Searching films with (11-20) faces that contain selenium for a wanted electron affinity

The goal is an electron affinity of 3.53 eV, within 0.04 eV. The candidates are 13 films with (11-20) faces that contain selenium. We calculate them one after the other with PBEsol, using the unnamed code. The table below shows the band gap for each candidate. These values come from earlier calculations.

| candidate | crystal structure | film | band gap (eV) |
|---|---|---|---|
| Mg2Zn2SeS3(11-20) | P3m1 | 7.9 Å | 2.588 |
| Zn2BeSe2S(11-20) | P3m1 | 9.5 Å | 2.239 |
| Be3CdSeS3(11-20) | R3m | 3.6 Å | 3.251 |
| Zn4TeSe2S(11-20) | P3m1 | 4.0 Å | 2.838 |
| ZnHgTeSe(11-20) | R3m | 4.3 Å | 1.598 |
| Cd5SeS4(11-20) | R3m | 8.3 Å | 1.592 |
| ZnAl4As4Se(11-20) | R3m | 4.0 Å | 1.901 |
| ZnInAsSe(11-20) | R3m | 8.3 Å | 1.265 |
| Zn2BeTeSe2(11-20) | P3m1 | 8.0 Å | 2.076 |
| Pb3TeSeS(11-20) | P3m1 | 4.3 Å | 1.516 |
| Hg2SeS(11-20) | P3m1 | 10.6 Å | 0.556 |
| Mg2Zn3TeSe4(11-20) | R3m | 4.1 Å | 2.463 |
| Zn3Hg2SeS4(11-20) | R3m | 4.0 Å | 1.938 |

Which candidate comes next? For films with (11-20) faces that contain selenium, earlier results help. A larger band gap there mostly means a smaller electron affinity.

For Be3CdSeS3(11-20), the first candidate, the electron affinity is 3.25 eV.

Too low. We move to a smaller band gap and choose Zn4TeSe2S(11-20), whose band gap is 2.838 eV. The result is 3.10 eV.

The result for Zn4TeSe2S(11-20) moved away from the target. This goes against the rule of thumb. So the band gap is not all that counts. We continue the search. A result that is too low calls for a smaller band gap. The candidate Zn2BeSe2S(11-20) has 2.239 eV. It yields 3.53 eV.

This value is close enough to 3.53 eV. We have found our crystal.